The question addressed here is which biaxial strain in the (001) plane gives Mg2ZnCdO4 (Pm) a mean nearest-neighbour distance of 1.9970 Å, with a tolerance of 0.0010 Å. The answer is obtained from PBEsol calculations in Quantum ESPRESSO. The set of admissible settings is restricted to -2, -1, 0, +1 and +2 %.

An initial calculation at 0 % yields 1.9906 Å. With the value too low, the relation that stretching a crystal usually moves its atoms apart determines the side on which to continue. The run at +2 % returns 2.0031 Å. From the last two points, a linear estimate puts the target at roughly +1.0 %. Using +1 %, the nearest available setting, the calculation gives 1.9967 Å. This result is within the tolerance, and the search ends after three runs.